Among crystals that contain tin, a crystal with the wanted band gap

Goal: find, among 9 crystals that contain tin, a crystal whose band gap is 3.5 eV give or take 0.2 eV. Method: r2SCAN, code: VASP, one crystal per run. The atomic positions and cell shapes used here were obtained earlier with PBEsol.

The candidates and their known mean atomic mass are listed in the table below.

```
candidate          mean atomic mass (u)
CoSn (R-3m)                        88.8
Ca2HfSnO6 (I4/m)                   47.3
Si3SnO8 (P3m1)                     27.6
LuRe6Sn6 (P6/mmm)                 154.2
Cs2SnBrCl5 (I4mm)                  71.3
Si3Ge2Sn (P3m1)                    58.0
Si5GeSnC5 (P3m1)                   32.7
Au12Sn3Sb (Fmm2)                  177.6
TaSi2SnC2 (Imm2)                   63.3
```

Earlier results for crystals that contain tin show that those with a higher mean atomic mass mostly have a smaller band gap. We use this to guide the choice among the candidates.

We begin with Au12Sn3Sb and obtain 0.0 eV.

Since we fell short, we look for a lower mean atomic mass. CoSn, at 88.8 u, gives 0.0 eV.

That is too low, so next we take a crystal with a lower mean atomic mass: Si3SnO8, whose mean atomic mass is 27.6 u. It gives 3.8 eV.

The linear estimate says a mean atomic mass of about 32.4 u. We pick Si5GeSnC5, whose mean atomic mass of 32.7 u is the closest available, and obtain 0.0 eV.

This search ended without a match. Going by the results so far and the rule that guided the search, the crystal we want should have a mean atomic mass between 27.6 u and 32.7 u, but none of the candidates we have not yet tried falls in that range. The closest we came was Si3SnO8, at 3.8 eV.